**MgPbS2 (P3m1): mean nearest-neighbour distance as controlled by pressure**

Target: a mean nearest-neighbour distance of 2.54 Å ± 0.01 Å for MgPbS2 (P3m1). The setting varied is pressure, and each run is a PBEsol calculation in GPAW. The available settings are limited to 0, 2, 4 and 8 GPa.

The first run, at 2 GPa, gives 2.50 Å. It is known that pressure usually brings the atoms closer together. As the value at this point was too low, 0 GPa was chosen next and returned 2.54 Å. This meets the target within the tolerance, and the search finished after two runs.